The task is to find the pressure at which the lattice parameter c of GeSn2C (Pmn2_1) reaches 5.61 Å, within 0.01 Å, using PET-OMat-S calculations in UPET 0.3.1. Only the settings 0, 1, 2 and 3 GPa were available for the runs.

A first run is made at 1 GPa and gives 5.59 Å. The value so far is too low. Since pressure usually shortens the lattice parameters, the next setting is 0 GPa, which gives 5.62 Å.

With this value inside the tolerance, the search stops after two runs. Interpolation between the runs puts the setting for exactly 5.61 Å at about 0.33 GPa.